## Density of ZnS (P6_3mc) and the biaxial strain in the (0001) plane required for a given value

The task is to find the biaxial strain in the (0001) plane at which ZnS (P6_3mc) has a density of 4.26 g/cm³, to within 0.01 g/cm³. The answer is sought through PBEsol calculations in GPAW 26.7.0. The settings open to calculation are restricted to -0.8, 0, +0.8 and +1.6 %.

The search begins at 0 %, which gives 4.21 g/cm³. The search has so far produced a value that is too low. Because stretching a crystal usually lowers its density, it proceeds to -0.8 %, where the result is 4.26 g/cm³. This falls within the tolerance of the target, so the search ends.